For ZnS (P6_3mc), we want the thickness of a film with (11-20) faces that gives a minimum direct gap of 2.93 eV within 0.03 eV. Calculations with RPBE in SIESTA settle this. The crystal structures were relaxed beforehand with PBE. Keep in mind that runs can be done only at 3.8, 5.8, 7.7 and 9.6 Å.

Our first run is at 7.7 Å. It yields 3.06 eV. We are above the target and cannot yet tell which way to move, so we run at 5.8 Å. The result is 3.14 eV. This step went in the wrong direction, so the next run is at 9.6 Å, on the other side. The result is 2.94 eV. This is within the tolerance, so the search ends here.